Searching crystals with the Heusler structure for a chosen heat capacity at 300 K

The task: find, among 10 crystals with the Heusler structure, a crystal whose heat capacity at 300 K is 25.09 J/(K·mol of atoms), within 0.07 J/(K·mol of atoms). Each candidate gets its own PET-OMAD-S calculation in UPET.

For each candidate, the table gives the known mean atomic mass.

| candidate | mean atomic mass (u) |
|---|---|
| ScAlAg2 | 72 |
| ScPd2Sn | 94 |
| YCu2Sn | 84 |
| ZrAlNi2 | 59 |
| ScInNi2 | 69 |
| MgZnAg2 | 76 |
| ScGaPd2 | 82 |
| Li2AgAu | 80 |
| ScGaNi2 | 58 |
| BeAlNi2 | 38 |

For crystals with the Heusler structure, earlier results link a higher mean atomic mass to a higher heat capacity at 300 K in most cases. We let this steer the search.

We start with ScInNi2, whose heat capacity at 300 K comes out at 24.26 J/(K·mol of atoms). That is too low, so we turn to a crystal with a higher mean atomic mass: Li2AgAu, with 80 u. It gives 23.25 J/(K·mol of atoms). Against the rule of thumb, Li2AgAu leaves us further from the target, which shows the limits of the mean atomic mass as a guide. Since the value lies below the target, we move to a higher mean atomic mass and take ScPd2Sn, at 94 u. It yields 25.05 J/(K·mol of atoms). With this crystal the search is complete after three runs, since it is the one we are looking for.